## Films that contain cobalt screened for a target maximum atomic spin moment

Here the question is which of 12 films that contain cobalt reaches a maximum atomic spin moment of 2.20 μB within 0.06 μB, answered by calculating one candidate at a time with r2SCAN in VASP. All crystal structures were relaxed beforehand with PBE. From earlier calculations, the density of states near the Fermi level is already known for every candidate. These values are collected below.

```
candidate      crystal structure                     film  DOS within 0.2 eV of the Fermi level (states/eV per atom)
AlCoCu(110)         half-Heusler                    3.9 Å                                                       0.55
Mn3CoB4(001)                   –   8 Å, Co at the surface                                                       0.48
AlCoAg(11-20)               P3m1                    5.6 Å                                                       0.41
Al2CoRh(110)              P4/mmm                    8.3 Å                                                       0.33
CoAg(10-10)                 R-3m                    6.3 Å                                                       0.60
CoSe2(001)                  Pa-3                    8.8 Å                                                       0.27
Fe3Co2Pt(110)             P4/mmm                    3.9 Å                                                       0.62
CoRuSi2(100)                P2_1                    4.6 Å                                                       0.59
SrCo2As2(101)             I4/mmm                    3.8 Å                                                       0.62
CoNiPd(11-20)               P3m1                    6.6 Å                                                       0.77
Co2Ir4P3(111)                  –  10 Å, Co at the surface                                                       0.58
Al2CoPt(110)              P4/mmm                    6.4 Å                                                       0.39
```

Since, for films that contain cobalt, a higher density of states near the Fermi level has mostly been found together with a larger maximum atomic spin moment, this trend served as a guide for the choice.

To begin, CoAg(10-10) is taken, giving a maximum atomic spin moment of 2.03 μB. Since the value is below the target, the next choice is SrCo2As2(101), whose density of states near the Fermi level is higher at 0.62 states/eV per atom. The result is 1.54 μB. Contrary to the rule of thumb, the value for SrCo2As2(101) lies further from the target, which indicates that the density of states near the Fermi level alone does not decide the outcome. Since the value falls short, a candidate with a higher density of states near the Fermi level comes next. That is CoNiPd(11-20) (0.77 states/eV per atom), which gives 2.16 μB. This matches 2.20 μB within the tolerance, and the search ends with this crystal.